Calculations with PBE in the unnamed code were used to determine the biaxial strain in the (0001) plane for which SnC (P6_3mc) reaches a density of 6.341 g/cm³, within 0.020 g/cm³. Calculations are available only at 0, +1.2, +2.4 and +3.6 %, so the answer is limited to these settings.

A first calculation at 0 % yields 6.605 g/cm³. So far the result is too high. Because stretching a crystal usually lowers its density, the search continued with +2.4 % and obtained 6.348 g/cm³. The target, 6.341 g/cm³, is thus reached within the tolerance after two runs, and the search ends.